**Finding a crystal with a given band gap among crystals that contain tellurium**

The task is to find which of 9 crystals that contain tellurium has a band gap of 0.525 eV, within 0.040 eV. For this, the band gap of one candidate after another is calculated with SCAN, using GPAW. The mean atomic mass of each candidate is already known and is listed in the following table.

```
candidate           mean atomic mass (u)
Cd2TeSe (P3m1)                       108
HgTe (zinc blende)                   164
Cd2TeSe (R3m)                        108
Li2Al2Te3Se (C2)                      66
B2Te5 (I4/m)                          94
PbTe (rock salt)                     167
GaTlTe2 (R-3m)                       132
PbTe (NiAs type)                     167
CdTe (zinc blende)                   120
```

Earlier results for crystals that contain tellurium show that those with a higher mean atomic mass mostly have a smaller band gap. This is used to guide the choice of the next candidate. The calculation is first made for GaTlTe2, giving 0.000 eV. This result is too low, so a crystal with a lower mean atomic mass is chosen next: Cd2TeSe (P3m1), whose mean atomic mass is 108 u. It gives 0.565 eV. The target, 0.525 eV, is met within the tolerance, so the search ends with this crystal after two runs.